### Searching among crystals of space group P-3m1 for a crystal with a chosen degree of spin polarisation near the Fermi level

The aim is to find which of 8 crystals of space group P-3m1 has a degree of spin polarisation near the Fermi level of 75 %, within 2 %, calculating one candidate at a time with PW91 in FLEUR MaX-R8.1. As input, the calculations used structures previously relaxed with PBEsol. Each candidate comes with a known mean atomic mass, listed here.

| candidate | mean atomic mass (u) |
|---|---|
| LuScMn2O6 | 43 |
| Co2Ru | 73 |
| CoCuPd | 76 |
| FeCo2 | 58 |
| Co2W | 101 |
| Nd2Se3 | 105 |
| Co2Pd | 75 |
| NbMnAs2 | 74 |

Guiding the choice is a rule from earlier results for crystals of space group P-3m1: a higher mean atomic mass mostly comes with a higher degree of spin polarisation near the Fermi level. A first calculation on NbMnAs2 yields 23 %. The value lies below the target. A candidate with a higher mean atomic mass is needed. Nd2Se3, at 105 u, gives 100 %. From the last two results, a straight line points to a mean atomic mass of about 95 u. Closest to that is Co2W, with 101 u, which gives 41 %. After three runs, the search has not found the wanted crystal. The results so far, together with the rule that guided the search, place its mean atomic mass between 101 u and 105 u, yet none of the untried candidates falls in that range. The closest result came from Nd2Se3, with 100 %.